This work finds, by r2SCAN calculations with the unnamed plane-wave code, the strain along [100] under uniaxial stress for which the volume per atom of HfGeO4 (I4_1/a) equals 10.383 Å³ to within 0.007 Å³. The accessible settings are limited to -1.2, 0, +1.2 and +2.4 %.

We start at 0 % and obtain 10.329 Å³.

At this stage the result is too low. It is known that stretching a crystal usually gives it more volume. The search therefore moves to +1.2 %, which yields 10.378 Å³.

This value is within the tolerance, and the search stops here after two runs.